At which pressure does the lattice parameter c of ZnAlGaS4 (I-4) reach 10.358 Å, within 0.005 Å? Calculations with r2SCAN in GPAW 26.7.0 answer this. Runs can only be done at 0, 0.5, 1 and 2 GPa. Nothing in between is available.

Starting at 0 GPa, the calculation returns 10.407 Å. We know that pressure usually shortens the lattice parameters. With the value so far too high, the next setting to try is 1 GPa. It gives 10.357 Å. That is close enough to the target of 10.358 Å, so the search stops here after two runs.